Among 10 crystals that contain cobalt, a crystal with a density of states near the Fermi level of 0.646 states/eV per atom, within 0.020 states/eV per atom, is sought. Calculations with PBEsol in GPAW 26.7.0 are carried out for one candidate after another.

The mean atomic mass of each candidate is already known and is listed below.

| candidate | mean atomic mass (u) |
|---|---|
| MnCo3Ge3Pb (R3) | 82.10 |
| CoAg (P2/m) | 83.40 |
| TiAl2CoNi2 (Amm2) | 46.36 |
| CoMoGe2 (P2_1) | 75.04 |
| ScInCo6N2 (P4/mmm) | 54.14 |
| CoRuMo4 (R-3m) | 90.63 |
| Fe3CoNi2 (P3m1) | 57.31 |
| CoSi (P4/mmm) | 43.51 |
| TaNbCo5Ru (Pmm2) | 83.70 |
| Al4CoNiRh2 (I4mm) | 53.92 |

A trend known from earlier results for crystals that contain cobalt was used: a higher mean atomic mass mostly goes with a higher density of states near the Fermi level. CoRuMo4 is calculated first. A density of states near the Fermi level of 1.409 states/eV per atom is obtained. A crystal with a lower mean atomic mass is required, as the last value is too high. CoSi, whose mean atomic mass is 43.51 u, yields 0.546 states/eV per atom. A straight line through the last two results puts the target at a mean atomic mass of about 48.97 u. Of the remaining candidates, TiAl2CoNi2 comes closest (46.36 u), and it gives 0.648 states/eV per atom. The target of 0.646 states/eV per atom is matched within the tolerance by this crystal, and the search was closed after three runs.